Target: elastic constant C13 of 188.1 GPa, tolerance 7.0 GPa. Candidates: 12 crystals of space group P-6. Method: PET-OMat-S. Program: UPET 0.3.1. Calculations are made one candidate at a time.

Values of mean nearest-neighbour distance for all candidates are available from earlier calculations and are given in the table.

| candidate | mean nearest-neighbour distance (Å) |
|---|---|
| ZrWN2 | 2.1136 |
| Si3Sn3P8 | 2.3513 |
| Ba2CuSe3 | 2.6222 |
| TaCrC2 | 2.0096 |
| ZrMoN2 | 2.1099 |
| Co6SiGe2 | 2.3787 |
| Ti3CrMo2N6 | 2.0134 |
| Ru3Mo3SiGe2 | 2.4823 |
| Mn3Pd3AsP2 | 2.4426 |
| Ba2CuS3 | 2.4948 |
| HfNbN2 | 2.1445 |
| Ba2CuTe3 | 2.8155 |

For crystals of space group P-6, earlier results indicate that mean nearest-neighbour distance and elastic constant C13 mostly move in opposite directions: a larger mean nearest-neighbour distance goes with a lower elastic constant C13. This relation is used to select candidates.

1. Candidate 1: Ba2CuTe3. Calculated elastic constant C13: -2.0 GPa.
2. Below target. Selecting a smaller mean nearest-neighbour distance: ZrWN2, mean nearest-neighbour distance 2.1136 Å, result 149.0 GPa.
3. To raise the result, TaCrC2 is chosen, whose mean nearest-neighbour distance is smaller (2.0096 Å). Its value is 186.2 GPa.

This is the crystal that was looked for. No further candidates are examined.